**Screening crystals of space group I4/mmm by density**

Which of 15 crystals of space group I4/mmm had a density of 5.543 g/cm³, within 0.300 g/cm³? We calculated one candidate after another with PET-OMat-S in UPET. Below is the mean atomic mass of each candidate, which was known before the search.

| candidate | mean atomic mass (u) |
|---|---|
| Pb5Se4S | 138 |
| SrLi2Nb2O7 | 33 |
| Al3Mo | 44 |
| Co2NiMo2 | 74 |
| Al2NiPt5 | 136 |
| Al8CoCu2Ru | 42 |
| NiRu2Si6 | 48 |
| Al2CoIr | 76 |
| Zr2AlN3 | 42 |
| NbGe3 | 78 |
| Al2Ni5Pt | 68 |
| Zr2TaN3 | 68 |
| LaNi2P2 | 64 |
| Sn3Se2S | 91 |
| TaNi2 | 99 |

Earlier results for crystals of space group I4/mmm showed that those with a higher mean atomic mass mostly had a higher density, and this guided the choice. The density of Zr2TaN3, the first candidate, was 9.619 g/cm³. To bring the value down, we picked SrLi2Nb2O7, with a lower mean atomic mass of 33 u, and obtained 4.481 g/cm³. The value fell short of the target, so we moved to a higher mean atomic mass and took Al3Mo (44 u), which gave 4.834 g/cm³. Too low: the next choice was NiRu2Si6, whose mean atomic mass was higher at 48 u. The result was 5.410 g/cm³. That matched the target of 5.543 g/cm³, so the search stopped after four runs.